### Finding the biaxial strain in the (100) plane that gives MgZnO2 (Pmma) a chosen strain normal to the plane

We seek the biaxial strain in the (100) plane at which MgZnO2 (Pmma) has a strain normal to the plane of -1.253 %, to within 0.200 %, and we use PBE+D3(BJ) in CP2K 2026.2 to find it. The setting must come from the list -2, -1, +1 and +2 %, as these are the only values at which a run is possible.

A first calculation at +1 % returns -0.897 %. The value so far is too high. Since a crystal that is stretched in a plane usually gets thinner across it, the next run moves to +2 %, which gives -1.746 %. The settings +1 % and +2 % are neighbours, and the target -1.253 % lies between their results, yet neither result falls within the tolerance. The closer of the two is +1 %, with -0.897 %. A straight line between the two results reaches the target at about +1.4 %.